Problem: find a crystal among 13 crystals of space group I-4m2 with a maximum zone-centre phonon frequency without LO shift of 454.97 cm⁻¹, within 10.00 cm⁻¹. Method: calculate the maximum zone-centre phonon frequency without LO shift with PBEsol in Quantum ESPRESSO, candidate by candidate.

Earlier calculations give the bulk modulus of each candidate, as listed in the table below.

```
candidate  bulk modulus (GPa)
Mg3Te2Se                39.46
In3SbP2                 57.28
Zn2HgS3                 72.62
PdPtGe                 184.36
AlIn4Sb5                44.68
Al2GaAs2N               94.69
Zn2BeSeS2               79.70
AlIn2P3                 72.57
AlIn2N3                155.78
YSc2InN4               188.10
GaB2P3                 132.48
AlIn2As3                61.15
AlIn4P5                 70.78
```

For crystals of space group I-4m2, earlier results show that bulk modulus and maximum zone-centre phonon frequency without LO shift mostly rise together: a higher bulk modulus usually means a higher maximum zone-centre phonon frequency without LO shift. The choice follows from this. The search starts with Mg3Te2Se, which gives 294.30 cm⁻¹. The result is below the target. We therefore turn to a crystal with a higher bulk modulus, namely Al2GaAs2N (94.69 GPa), and obtain 460.00 cm⁻¹. This is the crystal we were looking for, so the search ends here.